For CdS (wurtzite), I searched for the biaxial strain in the (11-20) plane that sets its mean nearest-neighbour distance to 2.4996 Å, within 0.0004 Å, using LDA in SIESTA 5.4.2. Only the following settings could be computed: 0, +0.5, +1 and +1.5 %.

I started at +0.5 % and got 2.5022 Å. So far the value was too high. It is well established that stretching a crystal usually moves its atoms apart, so the next setting to try was 0 %, and it gave 2.4997 Å. This falls within the tolerance, and I stopped there.